The aim was to find the pressure for which the lattice parameter a of SrSe (rock salt) equals 6.202 Å to within 0.008 Å. To this end, PBE calculations were run with ABINIT. Calculations can be performed only at the following settings: 0, 1, 2 and 4 GPa.

A first calculation was made at 0 GPa, yielding 6.290 Å.

So far the result is too high. It is known that pressure usually shortens the lattice parameters. Accordingly, 2 GPa is chosen as the next setting, and 6.199 Å is obtained.

This lies within the tolerance, and the search is ended.